**Finding the biaxial strain in the (0001) plane that gives AlBPN (P-6m2) the maximum zone-centre phonon frequency without LO shift we want**

We now use Quantum ESPRESSO and PBE+D3(BJ) to find out at what biaxial strain in the (0001) plane the maximum zone-centre phonon frequency without LO shift of AlBPN (P-6m2) comes to 995 cm⁻¹, allowing a tolerance of 4 cm⁻¹. Runs are possible at -0.75, 0, +0.75 and +1.5 %, and at no other settings in between or beyond these.

Starting at 0 %, we obtain 1021 cm⁻¹. That is too high, and a single run cannot tell us which way to go, so we make a second run at -0.75 %. It gives 1049 cm⁻¹. A straight line through the last two runs reaches the target at about +0.70 %. The nearest setting available is +0.75 %, which gives 993 cm⁻¹. That falls within the tolerance, and the search is complete.